Finding the share of Zn replaced by Mg at which Zn2HgSe3 (Imm2) reaches the wanted band gap

We look for the share of Zn replaced by Mg at which Zn2HgSe3 (Imm2) has a band gap of 1.899 eV, within 0.040 eV. All runs use HSE06@PBE in GPAW. Before these calculations, all structures had been relaxed with PBEsol. Only the settings 0, 25, 50, 75 and 100 % are available for runs.

We start at 50 % and obtain 1.671 eV.

Too low. One point gives no direction, so the second run is at 100 %, giving 2.090 eV.

A straight line through the last two results meets the target at about 77 %, so we run at the nearest available setting, 75 %, and get 1.871 eV.

This is within tolerance of the target, so the search ends.